Calculations with PBE+D3(BJ), run in VASP 6.6.1, are used to find the biaxial strain in the (001) plane that gives In3Se2S (Cm) a strain normal to the plane of -2.53 % within 0.20 %. The available settings are limited to -3, -1.5, +1.5 and +3 %, and no runs can be made at other values.

The initial run at +1.5 % gives a value of -1.21 %.

It is known that a crystal that is stretched in a plane usually gets thinner across it. With the current value too high, this points to +3 % as the next setting, which gives -2.48 %.

The target is -2.53 %, and this result falls within the tolerance. The search ends after two runs.